## Finding a crystal with a target density among crystals that contain germanium

The task: find, among 11 crystals that contain germanium, a crystal whose density comes within 0.20 g/cm³ of 4.40 g/cm³. The unnamed code computes one candidate after the other with PBE. The mean atomic mass of every candidate is already known, as the table below lists.

```
candidate    structure  mean atomic mass (u)
GeSnO2            Imma                  55.8
Ta2NbSi2Ge4       C222                  89.1
SiGeO4            P6_3                  27.5
Si2Ge            I-4m2                  42.9
SiGe3Sn4            Cm                  90.1
Zr2V2SiGe         P4mm                  64.2
Ru4Si3Ge          P2_1                  70.1
Ag2GeS3         Cmc2_1                  64.1
MgZnSiGeO6          R3                  28.6
Ir2SiGe           Pmm2                 121.3
Fe7Ge4           P-6m2                  61.9
```

In earlier results for crystals that contain germanium, candidates whose mean atomic mass is higher mostly have a density that is higher. This guides which one the search tries.

The search starts with Ru4Si3Ge. Its density is 8.55 g/cm³. Since the value lies above the target, we choose MgZnSiGeO6 for its lower mean atomic mass, 28.6 u. Its result is 4.92 g/cm³. That is too high, so we pick a crystal with a lower mean atomic mass: SiGeO4, with 27.5 u. It gives 2.68 g/cm³. Here the trail runs out. To reach 4.40 g/cm³, the crystal should have a mean atomic mass between 27.5 u and 28.6 u, judging by the results so far and the rule that steers the search. None of the remaining candidates lies in that range. The nearest result comes from MgZnSiGeO6, which reaches 4.92 g/cm³.